Among 11 crystals of space group P-6m2, we look for one with a maximum zone-centre phonon frequency without LO shift of 354.62 cm⁻¹, within 20.00 cm⁻¹. Each candidate is calculated in turn, using PBEsol in the unnamed code.

We already have the mean atomic mass for all candidates. These values are listed here.

```
candidate,mean atomic mass (u)
Ta4NbC5,87.68
NbVRuC,64.23
TaMoC2,75.23
Al3Ag,47.20
Cu2AgSb,89.18
Ti2Ta2VN5,57.86
LaScO3,46.37
PtIr3,192.94
SrCdSi,76.04
Ir3Ru3W2,155.94
Na2LiCuTe2,61.94
```

We choose with a rule drawn from earlier results for crystals of space group P-6m2: a higher mean atomic mass mostly means a lower maximum zone-centre phonon frequency without LO shift.

We calculate PtIr3 first and obtain 202.95 cm⁻¹. Too low. The next candidate, Ir3Ru3W2, has a lower mean atomic mass (155.94 u) and gives 249.48 cm⁻¹. The linear estimate from the last two results places the target near a mean atomic mass of 72.33 u. The closest remaining candidate is TaMoC2, at 75.23 u, which yields 732.53 cm⁻¹. The result lies above the target. We therefore move to Cu2AgSb, with a higher mean atomic mass of 89.18 u, and obtain 256.79 cm⁻¹. From a straight line through the last two results, the target should lie at a mean atomic mass of about 86.31 u. Among the remaining crystals, Ta4NbC5 is closest with 87.68 u. Its result is 683.97 cm⁻¹. It is worth recording where this search finishes. The bounds on the mean atomic mass are 87.68 u and 89.18 u, fixed by the results so far and by the guiding rule, and no untried crystal falls between them. The best we managed was 256.79 cm⁻¹, for Cu2AgSb, after five runs in total.